The question is which of 14 crystals of three elements has an effective hole mass of 0.389 mₑ, within 0.050 mₑ. We calculate the effective hole mass with PBEsol in SIESTA 5.4.2, one candidate at a time.

The table below lists the band gap of each candidate, taken from earlier calculations.

| candidate | structure | band gap (eV) |
|---|---|---|
| Nb2GeO6 | P-3m1 | 1.4 |
| Al2GaN3 | Cm | 3.3 |
| CaZnO2 | P-4m2 | 1.1 |
| Cu4IBr3 | P-43m | 1.0 |
| NaLi2P | Heusler | 1.3 |
| PtAsN | P2_13 | 0.8 |
| CaMg2As2 | P-3m1 | 1.2 |
| Ca3In2P4 | Pnnm | 0.7 |
| Zn2PI | P3m1 | 0.9 |
| Zn4CdSe5 | R3m | 1.0 |
| ZnHgS2 | P6_3mc | 0.6 |
| Mg4Ta2S9 | P-3c1 | 1.0 |
| TiSiC2 | R3m | 1.2 |
| TiCdN2 | I-42d | 1.8 |

A useful guide comes from earlier results for crystals of three elements: where the band gap is larger, the effective hole mass is mostly larger as well. Our first calculation was for TiSiC2. Its effective hole mass is 1.363 mₑ. Too high. We therefore moved to a smaller band gap and took ZnHgS2, with 0.6 eV. It yields 0.213 mₑ. From a linear estimate through the last two points, the target corresponds to a band gap near 0.7 eV. The closest candidate left is Ca3In2P4, at 0.7 eV, which yields 0.203 mₑ. For Ca3In2P4 the value went the wrong way, which shows that the band gap alone does not decide the outcome. Since the value is too low, we picked PtAsN, which has a larger band gap of 0.8 eV. The result is 0.391 mₑ. This crystal is the one we were looking for, so the search stops here.